The aim is to find the strain along [0001] under uniaxial stress at which the density of GaBSbP (P3m1) reaches 5.005 g/cm³, within 0.009 g/cm³. This is determined by calculations with AM05 in SIESTA. Calculations are available only at the following settings: -4.5, -3, -1.5 and 0 %.

The search begins at −3 %, where the result is 5.125 g/cm³. At this stage the result is too high. It is known that stretching a crystal usually lowers its density. The search therefore moves to −1.5 %, where the calculated value is 5.068 g/cm³. A straight line through the last two runs reaches the target at about +0.2 %. The nearest available setting is 0 %, which gives 5.010 g/cm³. This is sufficiently close to 5.005 g/cm³, and the search concludes at this point.